At which share of Mn replaced by Hf does the density of Mn3As2 (C2/m) reach 8.743 g/cm³, within 0.200 g/cm³? Calculations with PBEsol in the unnamed plane-wave code answer this question. Calculations can only be run at 0, 16.7, 66.7, 83.3 and 100 %.

The search begins at 0 %, which gives 7.857 g/cm³.

A value that is too low, from a first run at an extreme setting, leaves settings on one side only. Next in line was 66.7 %, which gave 10.905 g/cm³.

Drawing a straight line through the last two results puts the target near 19 %, so the next run is at 16.7 %. It gives 8.634 g/cm³.

The target of 8.743 g/cm³ is met within the tolerance, and no further runs are needed.

Below, the runs appear in the sequence in which they were carried out.

```
share replaced (%)  density (g/cm³)
0                             7.857
66.7                         10.905
16.7                          8.634
```